### Screening of films with (0001) faces for a target surface energy

The question addressed is which of 11 films with (0001) faces has a surface energy of 2.2 J/m², within 0.1 J/m². The surface energy is calculated one candidate at a time with PET-OMat-S in UPET. For each candidate, the mean nearest-neighbour distance has been determined in earlier calculations. These values are collected in the table below.

```
candidate       crystal structure    film  mean nearest-neighbour distance (Å)
TaCo3(0001)                  R-3m   4.2 Å                                 2.47
Cu2Sn3(0001)             P6_3/mmc  18.8 Å                                 2.67
Y2O3(0001)                   R-3c  12.5 Å                                 2.19
Pd2Pt7(0001)                P-31m  20.3 Å                                 2.78
Pt2Bi3Sb(0001)                R-3  11.9 Å                                 2.78
Ta2NbCo9(0001)              P-3m1   6.3 Å                                 2.54
Au(0001)                      hcp   4.8 Å                                 2.92
SiO2(0001)                 P3_221   9.1 Å                                 1.60
VGaSb(0001)                P3_112  11.6 Å                                 2.69
Ni3Sn(0001)              P6_3/mmc  10.5 Å                                 2.55
TiGe(0001)               P6_3/mmc  15.2 Å                                 2.52
```

Earlier results for films with (0001) faces show that those with a larger mean nearest-neighbour distance mostly have a lower surface energy. This trend is used to guide the choice of candidates.

A first calculation was made for Cu2Sn3(0001), giving 0.6 J/m².

The value is too low. The search moves to a smaller mean nearest-neighbour distance. For SiO2(0001), with 1.60 Å, the result is 2.2 J/m².

This crystal is therefore taken to be the one sought, and the search is concluded after two runs.